At what strain along [001] under uniaxial stress does the uniaxial stress of Nb3Sb (Pm-3n) reach -4.453 GPa, within 0.400 GPa? Calculations with PBE in VASP answer this. Calculations can be run at -1.6, -0.8, +0.8 and +1.6 % and at no other settings.

At +1.6 %, the first result is 4.083 GPa. So far the result is too high. Since more stretching needs more tensile stress, the search moves to -0.8 %. The value there is -2.248 GPa. A linear estimate from the last two runs puts the target near -1.64 %. The run is made at -1.6 %, the closest available setting. The result is -4.644 GPa. This is within the tolerance of the target. The search ends.